Using PBE in VASP, we look for the strain along [001] under uniaxial stress at which SrTiO3 (Amm2) has a volume per atom of 12.21 Å³, give or take 0.03 Å³. The workflow supports runs at -3, -1.5, 0, +1.5 and +3 % and at no other settings.

At 0 %, the first run gives 12.33 Å³.

The value so far is too high. Since stretching a crystal usually gives it more volume, the next setting to try is -1.5 %, which gave 12.22 Å³. This meets the target of 12.21 Å³ within the tolerance, so no further runs are needed.